Which biaxial strain in the (110) plane puts the mean nearest-neighbour distance of ZrCuWO6 (P4_2nm) at 1.9801 Å, within 0.0004 Å? Calculations with PET-OMat-S in UPET 0.3.1 settle it. Runs are only available at -1, 0, +1 and +2 %.

A first run at 0 % gives 1.9774 Å.

Since stretching a crystal usually moves its atoms apart and the value so far is too low, +2 % is the next setting to try. It gives 1.9808 Å.

With the target between the runs at 0 % and +2 %, the next run is at +1 %, giving 1.9799 Å.

That is within the tolerance, so the search stops here.